Biaxial strain in the (001) plane as a means of adjusting the volume per atom of VPbO3 (P4mm)

We searched for the biaxial strain in the (001) plane at which the volume per atom of VPbO3 (P4mm) equals 13.10 Å³ to within 0.02 Å³. All runs used PBEsol as implemented in VASP. Only the settings 0, +0.75, +1.5 and +2.25 % can be computed.

At 0 %, the first calculation gave 13.27 Å³. Starting at the limit of the range, the first run gave too high a value. The remaining settings all lie on one side of it. Of these, +1.5 % comes next. Its run gives 13.17 Å³.

A linear estimate from the last two runs places the target near +2.55 %. We used the nearest available setting, +2.25 %, and obtained 13.05 Å³. The search ends without a suitable setting. The neighbouring settings +1.5 % and +2.25 % bracket the target of 13.10 Å³. Both results lie outside the tolerance. The nearer result is 13.05 Å³, obtained at +2.25 %. Linear interpolation places the target at about +1.94 %.